# The share of Te replaced by Se required for a target formation energy in Zn4Cd2Te3S3 (Cm)

At which share of Te replaced by Se does Zn4Cd2Te3S3 (Cm) attain a formation energy of -0.5457 eV/atom, to within 0.0070 eV/atom? This was determined from PBE calculations performed with the unnamed plane-wave code. Calculations are available only at the following settings: 0, 33.3, 66.7 and 100 %.

The first setting, 33.3 %, gives a value of -0.5740 eV/atom.

This lies below the target. A second run at 100 %, needed to determine the direction of change, yields -0.6951 eV/atom.

The previous change moved the value away from the target. A run on the opposite side, at 0 %, yields -0.5464 eV/atom.

This lies within the tolerance of the target value, and the search therefore stops here.